Screening crystals of four elements for a chosen band gap

Goal: among 11 crystals of four elements, find one whose band gap is 3.874 eV within 0.200 eV. Calculations use PBEsol in VASP, one crystal at a time. Here is the formation energy of each candidate, taken from earlier calculations.

| candidate | structure | formation energy (eV/atom) |
|---|---|---|
| VCuAsO6 | Cc | −1.48 |
| Ga8Bi2SbP5 | R3m | −0.15 |
| Zn2Al3GaO8 | R-3m | −2.52 |
| ZrNiSiGe | Pmn2_1 | −0.60 |
| CaZnCdO3 | P3m1 | −1.74 |
| FeNiSbBr | P3m1 | 0.12 |
| CsCNO | Pnma | −1.00 |
| Na6WPbO8 | P2 | −1.76 |
| SrSc2HfO6 | Pmc2_1 | −3.47 |
| NiIrRu2Si8 | P2/m | −0.43 |
| Zn2Pb3Se2S3 | R3m | −0.43 |

Earlier results show a trend for crystals of four elements. A higher formation energy usually comes with a smaller band gap. We choose candidates with this in mind.

The first candidate is ZrNiSiGe. Its band gap comes out as 0.000 eV. Too low. Next is Zn2Al3GaO8, whose formation energy is lower, at −2.52 eV/atom. The result is 3.549 eV. Below target. SrSc2HfO6 has a lower formation energy, −3.47 eV/atom, and gives 3.785 eV. That matches 3.874 eV. The search ends after three runs.